The question is which of 12 films with (100) faces has an ionisation energy of 7.68 eV, within 0.10 eV. The ionisation energy is calculated for one candidate at a time with PBE in GPAW 26.7.0 with local orbitals. Relaxation of the crystal structures had been done beforehand with PBEsol. For each candidate, the band gap is already known from earlier calculations:

| candidate | crystal structure | film | band gap (eV) |
|---|---|---|---|
| HfTiO4(100) | C2 | 7.3 Å | 3.064 |
| Ga3As2P(100) | Imm2 | 7.9 Å | 1.108 |
| GeO2(100) | P4_12_12 | 9.9 Å | 3.285 |
| Cu2GeSe3(100) | Imm2 | 4.0 Å | 0.574 |
| SiGeO4(100) | Pmn2_1 | 5.6 Å | 2.876 |
| TeO2(100) | P4_32_12 | 9.6 Å | 2.634 |
| Al3SbAs2(100) | Imm2 | 6.2 Å | 0.146 |
| MgZnO2(100) | Pmn2_1 | 6.5 Å | 2.230 |
| MgZnHgTe3(100) | Imm2 | 4.5 Å | 1.890 |
| VBS4(100) | I-4 | 5.1 Å | 0.422 |
| ZrHfSe4(100) | I-4m2 | 5.3 Å | 0.761 |
| Al4GaP5(100) | I-4 | 17.3 Å | 0.913 |

The choice draws on earlier results for films with (100) faces: those with a larger band gap mostly show a higher ionisation energy.

The search opens with Al3SbAs2(100), which gives 5.05 eV. With the result too low, TeO2(100) is chosen for its larger band gap of 2.634 eV. It yields 5.19 eV. Since the result is below the target, the next candidate has a larger band gap. The choice is GeO2(100) (3.285 eV), which gives 8.05 eV. Linear estimation from the last two results suggests a band gap of about 3.201 eV. With 3.064 eV, HfTiO4(100) is the nearest candidate left. It yields 7.67 eV. Its value matches the target of 7.68 eV within the tolerance, so the search ends here.